**Search over the biaxial strain in the (100) plane for a desired strain normal to the plane of AlGaIn2As4 (Pm)**

We want to find the biaxial strain in the (100) plane at which AlGaIn2As4 (Pm) has a strain normal to the plane of -2.1 %, allowing a tolerance of 0.2 %. The calculations use SevenNet-l3i5 in SevenNet. We were able to run the calculations at -3, -1.5, +1.5 and +3 %, and at no other settings.

Starting at -3 %, we obtain 2.2 %.

Because a crystal that is stretched in a plane usually gets thinner across it, a result that is too high tells us which side of the range to try next. We therefore choose +1.5 % and obtain -1.1 %.

From a straight line through the latest two values, the target falls at roughly +2.9 %. Running the nearest setting, +3 %, gives -2.1 %.

Since this matches the target of -2.1 % within the tolerance, no further runs are needed.